### Selection of a candidate from mercury-doped crystals on the basis of substitution energy

The aim of this search is to identify, among 9 mercury-doped crystals, one whose substitution energy equals 1.976 eV to within 0.050 eV. Each candidate was calculated individually with UPET at the PET-OMAD-S level. The table below gives the distance to the site's neighbours of each candidate, taken from earlier calculations.

| candidate | crystal structure | defect | mean distance to neighbours (Å) |
|---|---|---|---|
| AlAs | rock salt | Hg-doped, cell of 32 atoms | 2.740 |
| Al2Pt | antifluorite | Hg-doped, cell of 24 atoms | 2.675 |
| AlGaSbAs | Cm | Hg-doped, cell of 32 atoms | 2.676 |
| AlP | zinc blende | Hg-doped, cell of 32 atoms | 2.501 |
| In2Au | antifluorite | Hg-doped, cell of 24 atoms | 2.877 |
| AlNi | R-3m | Hg-doped, cell of 32 atoms | 2.669 |
| Al2CdSe4 | I4_1/amd | Hg-doped, cell of 28 atoms | 2.609 |
| Ga3InSb4 | R3m | Hg-doped, cell of 32 atoms | 2.744 |
| In | fcc | Hg-doped, cell of 27 atoms | 3.288 |

The choice of the next candidate draws on earlier results for mercury-doped crystals, in which a larger distance to the site's neighbours was mostly accompanied by a lower substitution energy. For Hg-doped AlGaSbAs, taken first, the result is 0.866 eV. As the result falls short of the target, we turned to Hg-doped AlP, whose distance to the site's neighbours is smaller (2.501 Å). The calculated value is 2.008 eV. This is the crystal sought, identified after two runs.